### Setting the band gap of Zr2Hf2Se5S3 (P3m1) through the biaxial strain in the (0001) plane

The question is at which biaxial strain in the (0001) plane the band gap of Zr2Hf2Se5S3 (P3m1) reaches 1.128 eV, within 0.020 eV. It is answered by calculations with HSE06@PBE in GPAW 26.7.0. Before these calculations, the structures were relaxed with PBE+D3(BJ). At settings other than 0, +1, +2 and +3 %, no runs could be done.

The search begins at +3 %, where the result is 1.346 eV. The value from the first run is too high, and that run used the extreme setting. Accordingly, the search continues on the one remaining side with +1 %, which gives 1.115 eV.

This lies within the tolerance, and the search ends after two runs. Interpolating between the calculated points, exactly 1.128 eV would be reached at about +1.11 %.